This memo describes a search for the pressure at which CaMg2Sb2 (P-3m1) has a lattice parameter c of 7.2582 Å, with a tolerance of 0.0100 Å. The calculations use PET-OMAD-S in UPET 0.3.1. Only the following settings can be evaluated: 0, 1, 2 and 3 GPa.

The first run, at 0 GPa, gives 7.4568 Å. At this stage the result is too high. It is known that pressure usually shortens the lattice parameters. The search therefore moves to 2 GPa, where the value is 7.3171 Å. The linear estimate based on the last two runs is approximately 2.8 GPa. The closest setting that can be used is 3 GPa, and it yields 7.2529 Å. This is within the tolerance of the target, and the search ends.